# Selection from crystals of space group I-42m by band gap

Using Quantum ESPRESSO 7.5 with PBEsol, the band gap was computed candidate by candidate to find which of 10 crystals of space group I-42m comes to 1.056 eV within 0.100 eV. The table that follows gives the mean atomic mass of each candidate, known in advance.

```
candidate,mean atomic mass (u)
NaLaGe2O6,40.3
Si7Ge,33.7
CdAg2SiTe4,108.3
MgAu2GeSe4,100.8
AlGa3P4,45.0
Cs3NbO8,51.6
K3VO4,29.0
MnAg2SnS4,64.7
Al4Ga4Sb6PN,72.6
GeSn3O8,46.4
```

The choice of candidates was guided by earlier results for crystals of space group I-42m, in which those with a higher mean atomic mass mostly show a smaller band gap. For NaLaGe2O6, the first candidate, the result is 1.378 eV. The value lies above the target. The search therefore moves to GeSn3O8, whose mean atomic mass of 46.4 u is higher, and obtains 0.998 eV. This crystal is therefore the one sought, and the search ends here.